# Selecting a crystal with a prescribed band gap from crystals of space group I-4

Which of 13 crystals of space group I-4 has a band gap of 0.62 eV, within 0.10 eV? The band gap is calculated with PBEsol in VASP 6.6.1 for one candidate at a time.

The volume per atom of the candidates, as obtained in earlier calculations, is summarised in the following table.

| candidate | volume per atom (Å³) |
|---|---|
| ZrSnSe4 | 30.4 |
| InCuSn2P4 | 23.1 |
| ScPO4 | 21.7 |
| Si5SnN8 | 10.4 |
| MgZnGe2Sb4 | 29.7 |
| AlInCu2S4 | 19.4 |
| ZnHgSnSe4 | 26.8 |
| LiZnPSe4 | 24.2 |
| MgGa2GeN4 | 11.5 |
| BeTe4S | 26.8 |
| GaAuHg2Te4 | 32.0 |
| SrCdSn2P4 | 27.6 |
| Li8PH2N | 11.8 |

Among crystals of space group I-4, a larger volume per atom mostly goes with a smaller value of band gap, according to earlier results. The search makes use of this. The first candidate is SrCdSn2P4, with a band gap of 0.32 eV. Too low a value calls for a smaller volume per atom, so ZnHgSnSe4 (26.8 Å³) follows. It gives 0.62 eV. This is the crystal that was looked for, and the search ends.